We want to know the pressure at which AlIn2AsP2 (P3m1) has a lattice parameter c of 9.9964 Å, to within 0.0100 Å. The runs below were done with r2SCAN in VASP. Keep in mind that runs exist for 0, 1.5, 3 and 6 GPa only.

We start at 6 GPa, which gives 9.8883 Å. At this point the result is too low. It is known that pressure usually shortens the lattice parameters. The search therefore continues with 3 GPa, and the value becomes 9.9938 Å. With this result the target of 9.9964 Å is met, and the search ends.